For K2TaSbO6 (P4/mmm), we search for the strain along [110] under uniaxial stress that gives a band gap of 2.404 eV within 0.010 eV. The runs use HSE06@PBE in GPAW 26.7.0. Structural relaxation was done separately, with r2SCAN. Calculations are available only at 0, +1, +2 and +3 %.

We start at +1 %. This gives 2.336 eV. The result is too low. To find the direction, we run at 0 % and obtain 2.403 eV. This value is close enough to 2.404 eV. The search is complete after two runs.